For 10 crystals that contain manganese, the longitudinal speed of sound is calculated successively with SevenNet-l3i5 in SevenNet 0.13.0 until one is found with a value of 4.611 km/s, within 0.080 km/s. For all candidates, the mean atomic mass is available beforehand and appears in the table that follows.

<table>
<tr><th>candidate</th><th>mean atomic mass (u)</th></tr>
<tr><td>Mn4N (Pm-3m)</td><td>46.8</td></tr>
<tr><td>MnGaInO4 (R3m)</td><td>43.4</td></tr>
<tr><td>Zr3Mn3Ir3Si2Ge (Imm2)</td><td>95.3</td></tr>
<tr><td>VMn3N (Pm-3m)</td><td>46.0</td></tr>
<tr><td>MnGa2O4 (spinel)</td><td>36.9</td></tr>
<tr><td>MnCrS2 (P4/mmm)</td><td>42.8</td></tr>
<tr><td>Mn9AgIr2N3 (P-3m1)</td><td>68.6</td></tr>
<tr><td>MnFePt6 (P4/mmm)</td><td>160.2</td></tr>
<tr><td>Mn2Co4HgGe (R-3m)</td><td>77.4</td></tr>
<tr><td>Mn2Cd2Te3Se (P3m1)</td><td>99.6</td></tr>
</table>

The choice of candidates rests on earlier findings for crystals that contain manganese, according to which their mean atomic masses and longitudinal speeds of sound mostly vary in opposite directions.

The first candidate is VMn3N, and its longitudinal speed of sound comes out at 6.279 km/s. The value lies above the target. The next candidate is therefore Mn2Cd2Te3Se, with a higher mean atomic mass of 99.6 u, and its calculation yields 3.094 km/s. Joining the last two results by a straight line indicates a mean atomic mass of roughly 74.1 u for the target. The nearest remaining candidate is Mn2Co4HgGe (77.4 u), which gives 4.832 km/s. This result is too high, so a crystal with a higher mean atomic mass is taken next: Zr3Mn3Ir3Si2Ge, whose mean atomic mass is 95.3 u. It gives 4.594 km/s. With this value the search is complete, as this crystal meets the requirement.